**Searching among films that contain lead for a target work function**

The aim is to find which of 16 films that contain lead has a work function of 4.34 eV, within 0.04 eV. The work function is calculated for one candidate at a time with PBE in Quantum ESPRESSO.

The table below lists the mean nearest-neighbour distance of every candidate, taken from earlier calculations.

| candidate | crystal structure | film | mean nearest-neighbour distance (Å) |
|---|---|---|---|
| SiPbC2(11-20) | R3m | 8.5 Å | 1.958 |
| YAgPb(10-10) | P-62m | 6.5 Å | 2.987 |
| Pd2PbAs2(100) | P4/nmm | 6.6 Å | 2.596 |
| Cd2CuAuPb2(110) | F222 | 9.5 Å | 2.733 |
| Pb2SeS(11-20) | R-3m | 6.5 Å | 2.937 |
| Sc2Pb(10-10) | P6_3/mmc | 17.8 Å | 3.008 |
| PtRhPb4(110) | Cmme | 10.1 Å | 2.817 |
| PdSn2Pb2(100) | P2/c | 12.0 Å | 2.850 |
| Mg2Pb(111) | antifluorite | 4.0 Å | 2.945 |
| PdPb2(101) | I4/mcm | 9.1 Å | 2.881 |
| CdPtPb(100) | P4/nmm | 11.8 Å | 2.771 |
| LaPb3(111) | Cu3Au type | 5.7 Å | 3.420 |
| Ge3SnPb2(100) | I-4m2 | 6.7 Å | 2.772 |
| PbBi(110) | P4/mmm | 10.0 Å | 3.398 |
| SiGePb4(101) | P4/mmm | 12.4 Å | 3.044 |
| AgPb(110) | – | 13 Å, Ag at the surface | 3.104 |

For films that contain lead, earlier results show that a larger mean nearest-neighbour distance mostly goes with a smaller work function, and the choice of candidates followed this trend.

1. Starting with SiGePb4(101), the calculated work function is 3.68 eV.
2. Since the value is too low, the next candidate is Pd2PbAs2(100), with a smaller mean nearest-neighbour distance of 2.596 Å. Its result is 4.34 eV.

This crystal is therefore the one the search was looking for.